Choosing a crystal with a set electron affinity from a group of films that contain oxygen

This search looked for a crystal among 15 films that contain oxygen with an electron affinity of 4.732 eV, within 0.200 eV. The electron affinity was computed one candidate at a time, with PBE in SIESTA. The crystal structures used here had been relaxed beforehand with PBEsol. The following table gives the band gap of the candidates, which had been calculated earlier.

<table>
<tr><th>candidate</th><th>crystal structure</th><th>film</th><th>band gap (eV)</th></tr>
<tr><td>TaNbO5(100)</td><td>Pmn2_1</td><td>9.6 Å</td><td>2.026</td></tr>
<tr><td>Ba2Bi2Se3O2(010)</td><td>C2/m</td><td>8.3 Å</td><td>1.543</td></tr>
<tr><td>ZrGeO4(010)</td><td>Cmmm</td><td>13.4 Å</td><td>1.193</td></tr>
<tr><td>LuNbO4(110)</td><td>I4_1/amd</td><td>5.0 Å</td><td>3.772</td></tr>
<tr><td>KClO4(001)</td><td>Pnma</td><td>10.9 Å</td><td>5.781</td></tr>
<tr><td>KAgSiO3(001)</td><td>C2/c</td><td>7.5 Å</td><td>2.391</td></tr>
<tr><td>Ga2O3(0001)</td><td>R-3c</td><td>4.5 Å</td><td>2.500</td></tr>
<tr><td>Ba2LaNbO6(010)</td><td>C2/m</td><td>12.1 Å</td><td>2.954</td></tr>
<tr><td>Al2Ga2GeO8(001)</td><td>C2/m</td><td>7.6 Å</td><td>1.276</td></tr>
<tr><td>ZnBe3O4(110)</td><td>Amm2</td><td>3.9 Å</td><td>3.624</td></tr>
<tr><td>HfO2(100)</td><td>Pca2_1</td><td>5.2 Å</td><td>4.105</td></tr>
<tr><td>Li2TaNbO6(010)</td><td>Amm2</td><td>13.1 Å</td><td>3.318</td></tr>
<tr><td>ZrO2(001)</td><td>P4_2/mnm</td><td>4.8 Å</td><td>2.491</td></tr>
<tr><td>AlInO3(11-20)</td><td>R3c</td><td>10.3 Å</td><td>1.883</td></tr>
<tr><td>BaLa2ZrO6(001)</td><td>P2_1/c</td><td>9.0 Å</td><td>2.786</td></tr>
</table>

Since earlier results for films that contain oxygen mostly paired a larger band gap with a smaller electron affinity, this was used to decide which candidate to try.

The search began with Ba2LaNbO6(010). Its electron affinity came out as 1.748 eV.

The value was too low. The next candidate therefore had a smaller band gap: ZrGeO4(010), with 1.193 eV, which gave 6.060 eV.

A linear estimate from the last two results placed the target at a band gap of about 1.735 eV. The nearest candidate left was AlInO3(11-20) (1.883 eV), which gave 4.694 eV.

This crystal was therefore the one sought, found after three runs.